The aim was to identify, among 13 crystals of space group P1, a crystal whose shear modulus is 31.9 GPa to within 2.0 GPa, with each candidate calculated in turn by PET-OMAD-S in UPET.

Earlier calculations provide the mean nearest-neighbour distance for every candidate, as summarized below.

| candidate | mean nearest-neighbour distance (Å) |
|---|---|
| AlAgSiTe3Se | 2.473 |
| AlIn5AsP5 | 2.477 |
| Si5Ge7P16 | 2.283 |
| Al2CdTe2Se2 | 2.500 |
| Mg2ZnCd2HgTe6 | 2.733 |
| ZnHgSnSe3S | 2.429 |
| Si8Ge2SnC | 2.200 |
| Ga4In2SbAs3P2 | 2.433 |
| GeSnBi2Te5 | 2.942 |
| Zr2HfSi3N8 | 1.808 |
| AlGa10SbP12 | 2.365 |
| Cd4Si2GeSnN8 | 1.911 |
| K3NaH4S4 | 1.916 |

For crystals of space group P1, earlier results indicate that the shear modulus is mostly lower where the mean nearest-neighbour distance is larger. We use this to guide the choice.

1. The search starts with GeSnBi2Te5, which yields a shear modulus of 17.5 GPa.
2. Being too low, this led us to a candidate with a smaller mean nearest-neighbour distance, namely Mg2ZnCd2HgTe6 (2.733 Å), for which the calculation gives 13.1 GPa.
3. The result for Mg2ZnCd2HgTe6 runs counter to the rule of thumb and lies further from the target, so the mean nearest-neighbour distance does not settle the matter by itself. As the result is too low, Ga4In2SbAs3P2 was taken next because of its smaller mean nearest-neighbour distance, 2.433 Å, and it gives 31.7 GPa.

This crystal is therefore the one that was looked for, and the search ends after three runs.